**Locating a target minimum optical phonon frequency among crystals of space group R-3m**

One candidate at a time, the minimum optical phonon frequency of 16 crystals of space group R-3m is calculated with PBEsol in the unnamed code until one lies within 7 cm⁻¹ of 49 cm⁻¹.

Each candidate's mean nearest-neighbour distance, known from earlier calculations, appears in the following table.

```
candidate,mean nearest-neighbour distance (Å)
HfNbB2,2.3185
Ta3Sb2,2.8510
Sr2N,2.5764
Mg2GaIn3O8,2.0451
Al4C3,1.9651
KLuS2,2.7941
TaSiB2,2.2052
Ti3Co4Ag,2.4386
Y2CO,2.4496
GeBi2Te2Se2,2.9212
Si3Sn2,2.5003
NaAsSe2,2.7676
SrSi2,2.6964
GaAlN2,2.0541
Au3Pt2,2.8203
MgNiO2,2.0876
```

Guiding the choice is a trend seen in earlier results for crystals of space group R-3m, where a larger mean nearest-neighbour distance mostly goes with a lower minimum optical phonon frequency.

The first candidate is Al4C3, with a minimum optical phonon frequency of 168 cm⁻¹. The value lies above the target, so the search turns to a larger mean nearest-neighbour distance and takes Sr2N, at 2.5764 Å. This gives 101 cm⁻¹. Too high. Next comes Ta3Sb2, whose mean nearest-neighbour distance is larger, at 2.8510 Å, and its result is 47 cm⁻¹. Thus the crystal being looked for is found after three runs.